**Matching a target mean nearest-neighbour distance within crystals that contain caesium**

Among 12 crystals that contain caesium we look for a crystal whose mean nearest-neighbour distance is 3.8711 Å to within 0.0400 Å. Each candidate is calculated separately with PET-OMAD-S, using UPET.

For all candidates the mean atomic mass is known in advance:

\begin{tabular}{lr}
\hline
candidate & mean atomic mass (u) \\
\hline
Cs4ClF3 (Pm-3m) & 78 \\
CsPbI2Cl (P4/mmm) & 126 \\
CsLi3S2 (P-3m1) & 36 \\
Cs3ScBr6 (Fm-3m) & 92 \\
CsI (CsCl type) & 130 \\
CsSnCl3 (cubic perovskite) & 72 \\
Cs2GeSnCl6 (P4/mmm) & 67 \\
Cs2PdBr6 (Fm-3m) & 95 \\
Cs2Pb2Br3Cl3 (Pmmm) & 103 \\
Cs3LiF4 (Pm-3m) & 60 \\
CsKAgAuCl6 (F-43m) & 69 \\
CsBr (CsCl type) & 106 \\
\hline
\end{tabular}

The choice is guided by a trend seen in earlier results for crystals that contain caesium: where the mean atomic mass is higher, the mean nearest-neighbour distance is mostly larger. The search begins with CsKAgAuCl6, and the result is 2.7174 Å. Since the value falls short of the target, we turn to a crystal with a higher mean atomic mass, CsI (130 u). Its result is 3.8989 Å. Since this value is within the tolerance of the target, the crystal is the one sought, found after two runs.